# Solving for share of Ge replaced by Al at a prescribed lattice parameter c of Ge3C (Cm)

We seek the share of Ge replaced by Al that brings the lattice parameter c of Ge3C (Cm) to 10.772 Å, within 0.010 Å, using PBE calculations in the unnamed plane-wave code. Only the settings 0, 3.7, 5.56 and 11.11 % are available for calculation.

Run 1 (0 %): 10.565 Å. Since the first run already sat at an end of the range and came out too low, every remaining candidate lies on one side of it. Next: 5.56 %. Result: 10.770 Å. The target is 10.772 Å, and this result is within the tolerance. Total: two runs.